Out of 11 crystals that contain lutetium, which one has a transverse speed of sound of 4.18 km/s within 0.09 km/s? Candidates are calculated one at a time with MACE-MPA-0 in MACE 0.3.16 to answer this.

The mean atomic mass is already known for every candidate and is listed below.

```
candidate,mean atomic mass (u)
Lu2TaNbSi4O16 (P-4m2),41
LuYNb2O8 (P1),48
LuAl2BiO6 (P4/mmm),53
LuSc2AlO6 (P-6m2),39
LuScAl2O6 (P-3m1),37
LuTaPb2O6 (R3),87
Lu2Se2S (P-6m2),108
LuY (P-3m1),132
Lu2Hf2O7 (Fd-3m),74
LuAl2N3 (Immm),45
LuY3O6 (R3),54
```

Among crystals that contain lutetium, earlier results indicate that a higher mean atomic mass usually goes with a lower transverse speed of sound. That trend is used to guide the search. The first candidate is LuYNb2O8, and its transverse speed of sound comes out at 3.32 km/s. Being too low, this calls for a candidate with a mean atomic mass that is lower. LuSc2AlO6, at 39 u, gives 3.51 km/s. The result is too low, so a crystal whose mean atomic mass is lower comes next. That is LuScAl2O6 (37 u), which gives 4.18 km/s. This is the one we were after, which ends the search after three runs.